At what strain along [0001] under uniaxial stress does BeO (wurtzite) reach a maximum zone-centre phonon frequency without LO shift of 874.95 cm⁻¹, to within 0.60 cm⁻¹? To find out, we run PBEsol calculations in VASP 6.6.1 at several settings. The settings available for a run are -1.6, -0.8, 0, +0.8 and +1.6 %, and nothing in between.

We start at 0 % and get 871.45 cm⁻¹.

That is too low, and one run does not tell us which way to go, so we try −1.6 % next. It gives 877.47 cm⁻¹.

From the last two runs, a linear estimate lands at about −0.93 %. The closest setting we have is −0.8 %. There the value is 874.59 cm⁻¹.

The result falls within the tolerance, which completes the search.